### Which strain along [010] under uniaxial stress gives WMo2S6 (Cm) the wanted density

Target: a density of 5.893 g/cm³, within 0.005 g/cm³, for WMo2S6 (Cm). Setting varied: strain along [010] under uniaxial stress. Method: MACE-MPA-0+D3(BJ) in MACE 0.3.16. The accessible settings are limited to -1.5, -0.75, 0, +0.75 and +1.5 %.

Starting at −0.75 %, the value is 5.973 g/cm³. The value so far is too high. Since stretching a crystal usually lowers its density, the next run uses 0 %, which gives 5.946 g/cm³. By a linear estimate the target lies at about +1.47 %. The run at +1.5 %, the nearest setting, gives 5.890 g/cm³. That result meets the target of 5.893 g/cm³ within the tolerance. The search stops after three runs.